# Search over strain along [001] under uniaxial stress for a target density in ZrTiO4 (Pmmm)

Calculations with rigid-ion Morse in LAMMPS were run to find the strain along [001] under uniaxial stress that brought the density of ZrTiO4 (Pmmm) to 4.753 g/cm³ within 0.004 g/cm³. The calculations could be set up at -1, 0, +1 and +2 % and at no other settings.

The first run, at +2 %, gave 4.725 g/cm³. The last result was too low. The next setting, +1 %, was chosen on the side indicated by the fact that stretching a crystal usually lowers its density. It gave 4.754 g/cm³.

This was within the tolerance, and the search ended after two runs. The runs, interpolated, gave about +1.03 % as the setting for exactly 4.753 g/cm³.